The biaxial strain in the (0001) plane that gives WMoN2 (P3m1) a chosen volume per atom

Here, PBE calculations in VASP locate the biaxial strain in the (0001) plane that gives WMoN2 (P3m1) a volume per atom of 9.767 Å³ to within 0.020 Å³. Only the settings -3, -2, -1 and 0 % are available for this search.

The search begins at 0 %, which yields 10.210 Å³. The current value is too high. It is known that stretching a crystal usually gives it more volume. This points the search to -1 %, and the run there gives 10.062 Å³. By a linear estimate from the last two runs, the target lies at about -3.0 %. At the nearest setting, -3 %, the result is 9.770 Å³. This result is close enough to 9.767 Å³, and the search ends after three runs.